# Search for the pressure that yields a specified density in MgCd2SnO4 (P4mm)

The aim is to identify the pressure for which the density of MgCd2SnO4 (P4mm) equals 6.724 g/cm³ to within 0.050 g/cm³. This is addressed by calculations with GPAW at the PBE level. The set of settings for which runs are possible is limited to 0, 2.5, 5, 7.5 and 10 GPa.

The initial run is performed at 0 GPa and gives 5.850 g/cm³. It is known that pressure raises the density. With the value so far too low, 2.5 GPa was therefore calculated next, giving 6.239 g/cm³. A straight line through the last two results reaches the target at about 5.6 GPa. The nearest available setting, 5 GPa, gives 6.501 g/cm³. A linear estimate from the last two runs places the target at about 7.1 GPa. The calculation is therefore performed at 7.5 GPa, the closest available setting, and yields 6.710 g/cm³. The target value, 6.724 g/cm³, is thus reached within the tolerance, and the search was stopped.